**Shear strain between [010] and [001] needed for a chosen band gap in ZrPtS4 (P2/m)**

I want the shear strain between [010] and [001] at which the band gap of ZrPtS4 (P2/m) reaches 0.511 eV, within 0.010 eV. I calculate it with PBE+D3(BJ) in GPAW. Runs are possible at 0, +2.25, +4.5 and +6.75 % only.

I start at 0 %. It gives 0.565 eV. Since the first run sat at an extreme setting and gave too high a value, only one direction is left to search. The next run used +4.5 %. It gave 0.435 eV.

Drawing a straight line through the last two results, I expect the target at about +1.9 %. At +2.25 %, the nearest setting, the result is 0.514 eV. This result is within the tolerance, so no further runs are needed.